At which biaxial strain in the (0001) plane does the density of NbCo6W (P-6m2) come to 11.97 g/cm³, within 0.04 g/cm³? I tried to answer this with PBEsol calculations in VASP 6.6.1. The settings available to me were limited to -2.4, -1.2, 0, +1.2 and +2.4 %.

My first run, at 0 %, gives 11.59 g/cm³. So far the value was too low. It is well established that stretching a crystal usually lowers its density, so the next setting to try was -1.2 %, and it gave 11.78 g/cm³. A straight line through the last two runs reaches the target at about -2.4 %. The nearest setting available is -2.4 %, and it gives 11.98 g/cm³. That is close enough to the target of 11.97 g/cm³, so the search ends after three runs.

The following table collects each of the runs mentioned so far, from first to last.

| strain (%) | density (g/cm³) |
|---|---|
| 0 | 11.59 |
| -1.2 | 11.78 |
| -2.4 | 11.98 |